**Screening crystals that contain selenium for a chosen shear modulus**

Our task is to find, among 10 crystals that contain selenium, a crystal whose shear modulus equals 31 GPa within 1 GPa. Calculations with Stillinger-Weber in LAMMPS are carried out for one candidate at a time.

Earlier work has established the volume per atom of all candidates. The values are as follows.

| candidate | volume per atom (Å³) |
|---|---|
| Cd3Te2Se (Imm2) | 31.76 |
| Zn2Hg4Te3Se3 (Pm) | 28.88 |
| Cd6TeSe3S2 (P2) | 26.62 |
| ZnCd3Te2Se2 (Amm2) | 29.32 |
| Cd3Hg3Se5S (P3m1) | 27.41 |
| ZnCd3Te2SeS (Cm) | 28.53 |
| Zn2Cd3Hg3Se8 (Cmm2) | 26.56 |
| Cd6Te3Se2S (P3m1) | 30.20 |
| Zn6Te2Se3S (C2) | 24.22 |
| Zn4Te3Se (Pm) | 26.90 |

Among crystals that contain selenium, a larger volume per atom has mostly gone together with a lower shear modulus in earlier results. We use this tendency to choose among the candidates.

1. The search starts at Cd6Te3Se2S, whose calculated shear modulus is 25 GPa.
2. The result falls short of the target. We therefore turn to Cd3Hg3Se5S, whose volume per atom is smaller at 27.41 Å³, and obtain 26 GPa.
3. Since the value is too low, the next candidate should have a smaller volume per atom. We choose Zn6Te2Se3S (24.22 Å³), which gives 33 GPa.
4. Since the value is too high, the next candidate should have a larger volume per atom. We choose Zn2Cd3Hg3Se8 (26.56 Å³), which gives 26 GPa.

The closest result of the search was 33 GPa, obtained for Zn6Te2Se3S. It does not complete the exercise, however. The rule applied throughout, combined with the results so far, confines the wanted volume per atom to the interval from 24.22 Å³ to 26.56 Å³, and no untried candidate has a value there. After four runs, the search is ended without a crystal being found.